The question addressed is which of 10 crystals of two elements reaches a mean nearest-neighbour distance of 3.02 Å, within 0.03 Å. The mean nearest-neighbour distance is obtained candidate by candidate from PBEsol+D3 calculations in GPAW 26.7.0. The following table gives the known mean atomic mass for every candidate.

```
candidate    structure  mean atomic mass (u)
ZnCl2             Pnnm                  45.4
SO3               R-3c                  20.0
AgCl         rock salt                  71.7
GaSe          P6_3/mmc                  74.3
ZnSe       zinc blende                  72.2
AlAs       zinc blende                  51.0
AlN        zinc blende                  20.5
SnS2         CdI2 type                  60.9
GaTe          P6_3/mmc                  98.7
Sb2Te3            R-3m                 125.3
```

Since earlier results for crystals of two elements show a larger mean nearest-neighbour distance mostly where the mean atomic mass is higher, the candidates are chosen with this in view. Starting with SnS2, one obtains a mean nearest-neighbour distance of 2.56 Å. As the result falls short of the target, the next candidate should have a higher mean atomic mass. Sb2Te3, at 125.3 u, is chosen and yields 3.01 Å. It is thus the crystal that was sought, and the search ends here.